Finding the biaxial strain in the (111) plane that gives Nb (bcc) the volume per atom we want

We want the biaxial strain in the (111) plane at which the volume per atom of Nb (bcc) reaches 18.589 Å³, within 0.020 Å³, and we find it with CHGNet 0.3.0 calculations in the chgnet package. We can only run calculations at -2.4, -1.2, 0, +1.2 and +2.4 %, so those are the settings we have to work with.

The first run, at 0 %, gives 18.466 Å³. Right now we are too low. Here the physics helps: stretching a crystal usually gives it more volume. That points us to +2.4 %, which gives 18.739 Å³. If we draw a straight line through the last two points, it reaches the target near +1.1 %. We run the closest available setting, +1.2 %, and get 18.579 Å³. We now hit 18.589 Å³ within the tolerance, which finishes the search after three runs.